Which pressure gives AlN (wurtzite) a volume per atom of 10.569 Å³, within 0.020 Å³? Runs with optB88-vdW in SIESTA settle this. Calculations can only be run at the following settings: 0, 1.5, 3, 4.5 and 6 GPa.

The first run, at 0 GPa, gives 10.730 Å³. The value so far is too high. Since pressure lowers the volume per atom, the next setting to try is 3 GPa, which gives 10.569 Å³. That is close enough to the target, so we stop here.